For Si10GeSn (Cm), the biaxial strain in the (100) plane is sought at which the density comes to 3.114 g/cm³ (within 0.007 g/cm³). The runs use AM05 in VASP 6.6.1. The accessible settings are limited to -3, -2, -1 and 0 %.

A first run at -3 % yields 3.207 g/cm³.
The result so far is too high. As stretching a crystal usually lowers its density, the search moves to -2 %, which yields 3.158 g/cm³.
The last two runs give a linear estimate of about -1.1 %. At -1 %, the nearest available setting, the result is 3.110 g/cm³.
This lies within the tolerance of the target, so no further run is needed. Total: three runs.

In order, the runs were as follows.

```
strain (%)	density (g/cm³)
-3	3.207
-2	3.158
-1	3.110
```